The task: find the biaxial strain in the (001) plane at which SrCaSi (Pnma) has a band gap of 0.56 eV, to within 0.01 eV. We compute with vdW-DF2 in SIESTA 5.4.2. Before these calculations, r2SCAN relaxes the crystal structures. Only -1, 0, +1 and +2 % are available as settings for the runs.

We begin with +1 %. The result is 0.50 eV. Since the value is too low and the direction unknown, we add a run at -1 %. It returns 0.40 eV. A straight line through the last two runs reaches the target at about +2.2 %. The nearest available setting, +2 %, gives 0.55 eV. The run at +2 % gives 0.55 eV and meets the target.

Below, the runs appear in the order in which we perform them.

```
strain (%)  band gap (eV)
1                    0.50
-1                   0.40
2                    0.55
```